### Selection of a crystal from gallium-doped crystals for a set change in volume per atom

A search was made among 9 gallium-doped crystals for a change in volume per atom of 0.834 %, within 0.070 %, with each candidate calculated in turn using PBE in Quantum ESPRESSO 7.5. Previously calculated values of the distance to the site's neighbours for the candidates were as follows.

```
candidate   crystal structure                      defect  mean distance to neighbours (Å)
Al2Pt            antifluorite  Ga-doped, cell of 24 atoms                           2.5952
Ge2SiN4                    Cc  Ga-doped, cell of 28 atoms                           1.9307
Cu2ZnSnS4                 I-4  Ga-doped, cell of 32 atoms                           2.3332
Al2InN3                  P3m1  Ga-doped, cell of 36 atoms                           2.0118
GeSn7                   P-43m  Ga-doped, cell of 32 atoms                           2.7091
ZnCd3Te3Se                R3m  Ga-doped, cell of 32 atoms                           2.7627
Si5Ge                    Imm2  Ga-doped, cell of 30 atoms                           2.4276
HfTiGe2O8               I-4m2  Ga-doped, cell of 24 atoms                           1.8573
HgPd                   P4/mmm  Ga-doped, cell of 32 atoms                           2.8702
```

Earlier results for gallium-doped crystals showed that those with a larger distance to the site's neighbours mostly had a smaller change in volume per atom, and this guided the choice of candidates.

The first candidate was Ga-doped ZnCd3Te3Se, whose change in volume per atom came out as −0.023 %. The value lay below the target, so the search moved to a smaller distance to the site's neighbours. For Ga-doped Si5Ge, with 2.4276 Å, the calculation gave 0.472 %. To raise the result, a candidate with a smaller distance to the site's neighbours was selected, namely Ga-doped Cu2ZnSnS4 (2.3332 Å). It gave −1.829 %. For Ga-doped Cu2ZnSnS4, the result moved in the wrong direction, so the distance to the site's neighbours alone did not determine the outcome. As the value fell short of the target, the next candidate was Ga-doped Ge2SiN4, whose distance to the site's neighbours was smaller at 1.9307 Å. The result was 0.795 %. This result identified the crystal that had been sought, after four runs.